## Mean nearest-neighbour distance of LiMg7 (P-6m2) as a function of biaxial strain in the (0001) plane

At which biaxial strain in the (0001) plane does the mean nearest-neighbour distance of LiMg7 (P-6m2) reach 3.1128 Å, within 0.0002 Å? Calculations with PBEsol in GPAW answer this. Runs are available only at -1.5, -1, -0.5 and 0 %.

The first run, at -1.5 %, gives 3.1026 Å. So far the value was too low. The next setting, -1 %, lies on the side indicated by the fact that stretching a crystal usually moves its atoms apart. Its result was 3.1098 Å.

Still short of the target after a step in the right direction, the search moves on to 0 %: 3.1128 Å. The target of 3.1128 Å is met within the tolerance, and the search is complete.